### Finding the pressure that gives LaYO3 (P3m1) the wanted lattice parameter a

The question for LaYO3 (P3m1) is which pressure puts its lattice parameter a at 3.7488 Å, allowing 0.0020 Å either way. We find out with CHGNet 0.3.0+D3(BJ) calculations in the chgnet package. The settings available for the runs were 0, 5, 10 and 20 GPa, and no others.

The first run, at 0 GPa, gives 3.7923 Å. The value so far is too high. Since pressure usually shortens the lattice parameters, the next setting should lie on the side that corrects this, so we try 10 GPa, which gives 3.7555 Å. The direction was right, the step too small. At 20 GPa, further on, the result is 3.7495 Å. With this result inside the tolerance, we can stop the search.